# The biaxial strain in the (010) plane at which TaNb5C2N4 (C2/m) reaches a target density

For TaNb5C2N4 (C2/m), we search for the biaxial strain in the (010) plane at which the density equals 9.224 g/cm³ within 0.020 g/cm³. All runs use PET-OMAD-S in UPET. The set of possible settings consists of -1.6, -0.8, 0, +0.8 and +1.6 % and nothing in between.

The search begins at +1.6 %, which gives 9.194 g/cm³. The current result is too low. We use the fact that stretching a crystal usually lowers its density and choose 0 % as the next setting. This run gives 9.368 g/cm³. The runs at 0 % and +1.6 % bracket the target. We try +0.8 % in between and obtain 9.278 g/cm³. Between the neighbouring settings +0.8 % and +1.6 % the result passes the target 9.224 g/cm³, but neither run lands within the tolerance. Of the two, +1.6 % gives the closer value, 9.194 g/cm³. Interpolating linearly, we place the target at roughly +1.31 %.